## Selecting from crystals of three elements by formation energy

The aim was to find, among 12 crystals of three elements, a crystal with a formation energy of -0.5521 eV/atom within 0.0900 eV/atom. Calculations used PBE in Quantum ESPRESSO 7.5, one candidate after another. The table below lists the mean nearest-neighbour distance of each candidate from earlier calculations.

```
candidate	mean nearest-neighbour distance (Å)
Zr2Pb3O7 (I4/mmm)	2.213
K3GaP2 (C2/c)	2.745
GaAl3As4 (P-43m)	2.483
Nb2GeSe (Imm2)	2.635
HfPbO3 (P4mm)	2.159
MgVHg6 (P-6m2)	3.095
Zr2Al3Sn3 (P-4m2)	3.042
AgAuSn (I4/mmm)	2.818
Mn3Ru3Ge2 (Amm2)	2.570
Zn2SO4 (P2/c)	1.673
CaBe2Ge2 (P4/nmm)	2.495
AlBiO3 (P6_3/mmc)	1.983
```

The choice of candidates followed a trend from earlier results for crystals of three elements. In these, the mean nearest-neighbour distance and the formation energy mostly rise together. We began with Zr2Al3Sn3, which gives -0.1906 eV/atom. To lower the result, we chose AgAuSn, whose mean nearest-neighbour distance is smaller (2.818 Å). This gives -0.1069 eV/atom. For AgAuSn, the value went the wrong way. The mean nearest-neighbour distance alone does not decide the result. To lower the result, we chose Nb2GeSe, whose mean nearest-neighbour distance is smaller (2.635 Å). This gives -0.5157 eV/atom. Its value matches -0.5521 eV/atom within the tolerance, so this crystal is the one we looked for.